**Tuning the electron affinity of MgSnO3 (R-3) through the thickness of a film with (0001) faces**

We search for the thickness of a film with (0001) faces that gives MgSnO3 (R-3) an electron affinity of 3.299 eV within 0.020 eV. The electron affinity is calculated with LDA in VASP. Only the settings 4.6, 9.3, 13.9 and 18.6 Å are available for calculation.

Starting at 9.3 Å, the result is 3.149 eV. The result is below the target. A second run at 18.6 Å is needed to find the direction. It gives 3.292 eV. The target is met within the tolerance. The search ends with this run.